To determine the biaxial strain in the (0001) plane that gives AlCuO2 (P6_3/mmc) an in-plane stress of -8.850 GPa (within 0.800 GPa), I performed calculations with rigid-ion Morse in LAMMPS. The available data are limited to the settings -2, -1, +1 and +2 %.

At +2 %, the starting point, the result is 7.074 GPa. It is known that more stretching needs more tensile stress. With the current value too high, this points me towards +1 %, where the result is 3.702 GPa. On a linear estimate from the last two runs, the target lies at about -2.7 %. The next run was therefore at -2 %, which is as close as the settings allow, and it gives -8.552 GPa. This lies within the tolerance of the target, so I end the search here, after three runs.